One at a time, 13 yttrium-doped crystals are calculated with r2SCAN in the unnamed plane-wave code until one shows a change in volume per atom of −2.767 %, within 0.200 %.

Listed below is the distance to the site's neighbours of each candidate, taken from earlier calculations.

| candidate | crystal structure | defect | mean distance to neighbours (Å) |
|---|---|---|---|
| CaRuO3 | P6_322 | Y-doped, cell of 30 atoms | 2.294 |
| La2Ti2O7 | Cmc2_1 | Y-doped, cell of 44 atoms | 2.689 |
| HfNF | half-Heusler | Y-doped, cell of 48 atoms | 2.322 |
| ZrHfC | Pmn2_1 | Y-doped, cell of 24 atoms | 2.424 |
| MgZn2O3 | Pmm2 | Y-doped, cell of 48 atoms | 2.136 |
| W | bcc | Y-doped, cell of 32 atoms | 2.827 |
| Ce2ZrS6 | P-3m1 | Y-doped, cell of 36 atoms | 2.858 |
| CsCaH3 | R-3m | Y-doped, −1% biaxial strain in the (111) plane, cell of 35 atoms | 2.192 |
| ThSiO4 | I4_1/amd | Y-doped, cell of 48 atoms | 2.388 |
| Bi2SeO2 | I4/mmm | Y-doped, cell of 25 atoms | 2.290 |
| LiNbO3 | R3c | Y-doped, cell of 40 atoms | 2.228 |
| Ba3P4 | Fdd2 | Y-doped, cell of 28 atoms | 3.096 |
| BaPd2As2 | I4/mmm | Y-doped, cell of 25 atoms | 3.387 |

Earlier results for yttrium-doped crystals show that those with a larger distance to the site's neighbours mostly have a smaller change in volume per atom, which guides the choice among these candidates. For Y-doped CaRuO3, the first candidate, the result is −0.676 %. Since the result is too high, the next candidate has a larger distance to the site's neighbours. This is Y-doped W, at 2.827 Å, and it gives 1.450 %. Contrary to the rule of thumb, Y-doped W moved the result away from the target. The distance to the site's neighbours therefore does not decide everything, and the search continues. Next, because the value is too high, comes Y-doped BaPd2As2, whose distance to the site's neighbours of 3.387 Å is larger. Its result is −2.842 %. Since this is within the tolerance of the target value, this crystal is the one that was looked for, found after three runs.